Here we search for the share of S replaced by Se that gives LiSbS2 (P2_1/m) a formation energy of -0.6533 eV/atom, with a tolerance of 0.0040 eV/atom, by running PBE calculations in the unnamed plane-wave code. Runs are available at 0, 25, 50, 75 and 100 % and at no other settings.

To begin, we try 0 %. The result is -0.6615 eV/atom. The value from the first run, made at the end of the range, is too low. The remaining settings all lie on one side, so 25 % comes next. It yields -0.6429 eV/atom. This search does not succeed. The neighbouring settings 0 % and 25 % give results on either side of the target of -0.6533 eV/atom, but both are outside the tolerance. The closer result belongs to 0 %, at -0.6615 eV/atom. Joining the two results with a straight line, we would expect the target at about 11 %.